**A prescribed in-plane stress for Re (hcp) and the biaxial strain in the (10-10) plane required to reach it**

The following question is considered: at which biaxial strain in the (10-10) plane is an in-plane stress of 18.576 GPa obtained for Re (hcp), within 2.000 GPa? It is answered by calculations with PBE in VASP 6.6.1. The settings open to calculation are restricted to -3, -1.5, +1.5 and +3 %.

The first run, at -1.5 %, gives -10.331 GPa.

Because the current result is too low and more stretching needs more tensile stress, the search proceeds to +3 %. The value found there is 17.529 GPa.

The tolerance is thereby met, and no further runs are needed.